The aim is the strain along [0001] under uniaxial stress at which BN (P6_3/mmc) has a band gap of 3.46 eV, within 0.01 eV. Runs with optB88-vdW in SIESTA 5.4.2 are used to find it. Runs are available only at 0, +1, +2 and +3 %.

The search starts at 0 %, which gives 3.36 eV.

With the extreme setting, the first result was too low. The search therefore continued on the one remaining side with +1 %, which gave 3.42 eV.

By a straight line through the two latest values, the target lies at about +1.7 %. At +2 %, the nearest setting, the result is 3.47 eV.

The value is close enough to the target, so no further run is needed. The search took three runs.